The target is a change in volume per atom of −1.233 % for Hf4CN3 (I4/mmm), with a tolerance of 0.200 %. The setting varied is pressure. Each run is a MACE-MPA-0 calculation in MACE. The choice of setting is limited to 4, 8, 12 and 16 GPa.

Starting at 12 GPa gives a value of −3.625 %. Too low. A single run cannot show the direction, so 16 GPa is tried next. It gives −4.679 %. By a straight line through the last two results, the target lies at about 2.9 GPa. 4 GPa is the nearest setting that can be used. It gives −1.297 %. This is within the tolerance of the target. The search ends.

Each run from the text above appears in the following table. Rows follow the order of the runs.

```
pressure (GPa)  change in volume (%)
12                            −3.625
16                            −4.679
4                             −1.297
```